At which share of Ba replaced by Ca does the lattice parameter c of Ba2PdO3 (Immm) come to 12.453 Å, within 0.050 Å? This question is addressed by MACE-MPA-0 calculations performed with MACE 0.3.16. The settings considered here are limited to 0, 25, 50, 75 and 100 %.

A first run is performed at 0 % and gives 13.419 Å.

With the extreme setting yielding an excessive value in the first run, the remaining candidates all lie on a single side. The subsequent calculation at 25 % returns 13.159 Å.

A linear estimate based on the last two runs places the target near 93 %. The closest setting available is 100 %, which yields 12.480 Å.

The target of 12.453 Å is reached at 100 %, where the value is 12.480 Å. In total, three runs were needed.